This entry seeks a crystal with an effective hole mass of 0.56 mₑ, within 0.07 mₑ, among 9 crystals of space group P3m1. Each candidate is calculated in turn with PBEsol, using GPAW. Before these calculations, the structures were relaxed with PBE. The band gap of each candidate is known from earlier calculations and is listed below.

| candidate | band gap (eV) |
|---|---|
| Y3Sc2GaN6 | 0.30 |
| GePb2SeS2 | 0.45 |
| ZrHfGeO6 | 1.94 |
| Rb3BiSbCl9 | 2.66 |
| Al3SbAsP | 0.51 |
| YAlN2 | 1.66 |
| MgZn2Cd3S6 | 1.30 |
| YGa2N3 | 1.42 |
| Mg2ZnTe2S | 0.49 |

Within crystals of space group P3m1, earlier work shows that a larger effective hole mass is mostly found together with a larger band gap, and candidates are chosen accordingly.

For ZrHfGeO6, the first candidate, the effective hole mass comes out at 0.96 mₑ. The value lies above the target, so YGa2N3, whose band gap of 1.42 eV is smaller, is calculated next, giving 2.41 mₑ. Against expectation, the result for YGa2N3 is further off, and the band gap alone cannot be relied upon. With the result above the target, Y3Sc2GaN6 follows, having a band gap of 0.30 eV, which is smaller. Its result is 0.51 mₑ. With the target of 0.56 mₑ met within the tolerance, the search ends here, after three runs, with this crystal.